Which of 15 films that contain tin has a surface energy of 0.68 J/m², to within 0.05 J/m²? We calculate the surface energy for one candidate at a time, using PBE in Quantum ESPRESSO 7.5. Earlier calculations provide the following values of the mean nearest-neighbour distance for the candidates.

\begin{tabular}{lrrr}
\hline
candidate & crystal structure & film & mean nearest-neighbour distance (Å) \\
\hline
Li5Sn2(0001) & R-3m & 19.8 Å & 2.83 \\
AuSn4(001) & Ccce & 6.6 Å & 2.74 \\
Sn3N4(0001) & P6\_3/m & 8.7 Å & 2.03 \\
SnGeSiC(11-20) & R3m & 7.5 Å & 2.06 \\
SnSiO4(010) & Cmmm & 6.5 Å & 1.86 \\
CuSnP2(110) & I-42d & 7.9 Å & 2.31 \\
InSn(110) & P4/mmm & 7.0 Å & 3.15 \\
ZnSn2O5(001) & Cmcm & 10.4 Å & 2.01 \\
Sr2TiSnO6(100) & I4/m & 8.5 Å & 2.05 \\
SnPbBi2(11-20) & P3m1 & 7.6 Å & 3.11 \\
YAuSn(10-10) & P6\_3mc & 12.2 Å & 2.88 \\
Ni2CuSn(001) & Cmcm & 8.6 Å & 2.56 \\
GeSn4Te4Se(11-20) & R3m & 8.8 Å & 2.89 \\
MgSnBi2(11-20) & R3m & 7.3 Å & 2.91 \\
SnS2(110) & Fd-3m & 10.5 Å & 2.55 \\
\hline
\end{tabular}

In earlier results for films that contain tin, the mean nearest-neighbour distance and the surface energy mostly move in opposite directions, with a larger mean nearest-neighbour distance going with a lower surface energy. This tells us which candidate to pick.

1. We start with SnGeSiC(11-20), whose surface energy comes out as 1.04 J/m².
2. Since the value is too high, we look for a larger mean nearest-neighbour distance. SnS2(110) has 2.55 Å, and its result is 0.29 J/m².
3. Fitting a straight line to the last two results, we expect the target near a mean nearest-neighbour distance of 2.30 Å. We try CuSnP2(110), the nearest remaining candidate at 2.31 Å, and get 0.69 J/m².

This is within the tolerance, so this crystal is the one we were looking for.